Selecting from films that contain aluminium by ionisation energy

To find an ionisation energy of 5.711 eV within 0.050 eV among 8 films that contain aluminium, candidates are calculated one at a time with HSE06@PBE in GPAW 26.7.0. All crystal structures were relaxed beforehand with PBE. The table lists the band gap of each candidate from previous calculations.

| candidate | crystal structure | film | band gap (eV) |
|---|---|---|---|
| Al2Ga4Sb4AsP(010) | – | 9 Å, P at the surface | 1.25 |
| AlInAs2(11-20) | R3m | 4.2 Å | 2.41 |
| AlN(0001) | P6_3/mmc | 8.4 Å | 4.49 |
| Al2Ga2SbP2N(11-20) | – | 8 Å, N at the surface | 2.00 |
| Al3InO6(100) | – | 12 Å, In at the surface | 4.64 |
| InAlN2(11-20) | P3m1 | 5.0 Å | 1.68 |
| Al5In2N7(0001) | – | 15 Å, In at the surface | 1.05 |
| Al3SbAs2(11-20) | P3m1 | 4.2 Å | 2.43 |

The choice uses the trend found earlier for films that contain aluminium: a larger band gap mostly comes with a higher ionisation energy.

We start with AlInAs2(11-20), whose ionisation energy comes out as 5.770 eV.

Too high. The next candidate has a smaller band gap: Al2Ga2SbP2N(11-20), at 2.00 eV, gives 5.686 eV.

This result is within tolerance of the target, so this is the crystal sought.